**Effective electron mass across crystals that contain iodine: finding a match to the target**

The aim is to find, among 11 crystals that contain iodine, a crystal whose effective electron mass is 0.26 mₑ to within 0.01 mₑ. Each candidate is calculated in turn with LAK using VASP. The geometries used here come from an earlier relaxation with r2SCAN. The candidates and their minimum direct gaps, as obtained in earlier calculations, are as follows:

| candidate | structure | minimum direct gap (eV) |
|---|---|---|
| CsGeI3 | P4/mbm | 0.529 |
| SnH5CI3N2 | Amm2 | 1.035 |
| CsPbI3 | P4/mbm | 2.008 |
| Sr2I2O | Cmmm | 3.307 |
| CsRbSnI5Br | Imm2 | 0.684 |
| CsSnI3 | P4/mbm | 0.691 |
| K3I2Cl | P-3m1 | 4.262 |
| SnP2H5CI3 | Amm2 | 1.607 |
| PbP2H5CI3 | Amm2 | 1.845 |
| TlPbI3 | Cmcm | 2.660 |
| GeP2H5CI3 | Amm2 | 1.725 |

The choice of candidates is guided by earlier results for crystals that contain iodine, in which a larger minimum direct gap has mostly gone together with a larger effective electron mass. Starting with CsGeI3, the calculation gives 0.10 mₑ. The value falls short, so the next choice is GeP2H5CI3, whose minimum direct gap of 1.725 eV is larger. Its result is 0.41 mₑ. The last two results, joined by a straight line, suggest a minimum direct gap of about 1.146 eV. That makes SnH5CI3N2 the next choice, with 1.035 eV, and it returns 0.26 mₑ. That matches the target of 0.26 mₑ, and the search ends after three runs.